# Which of the crystals that contain gallium meets a set band gap

The aim was to find which of 10 crystals that contain gallium had a band gap of 1.25 eV, within 0.05 eV. The band gap was calculated for one candidate at a time with rSCAN in GPAW 26.7.0. The crystal structures had been relaxed with PBE before these calculations. Known values of the mean atomic mass for the candidates were as follows.

| candidate | structure | mean atomic mass (u) |
|---|---|---|
| Ga4AsP3 | P3m1 | 55.84 |
| Al3GaSbAs2P | Amm2 | 56.66 |
| GaInSb2 | R3m | 107.02 |
| Ga3AlAs4 | P3m1 | 66.98 |
| AlGaSbAs | R3m | 73.35 |
| AlGa3In2P6 | C2 | 54.30 |
| AlGaInN3 | P3m1 | 42.26 |
| GaCuAsBr | I2_12_12_1 | 72.02 |
| GaInTe2 | I222 | 109.94 |
| Ga2CoO4 | spinel | 37.48 |

For crystals that contain gallium, earlier results indicated that the band gap was mostly smaller when the mean atomic mass was higher. Candidates were picked on that basis.

The first calculation, for GaCuAsBr, returned 0.36 eV. The result lay below the target. The next candidate, AlGaInN3, had a lower mean atomic mass (42.26 u) and gave 1.11 eV. Too low. A lower mean atomic mass was sought, and Ga2CoO4, at 37.48 u, gave 1.25 eV. This crystal met the target, so the search stopped here.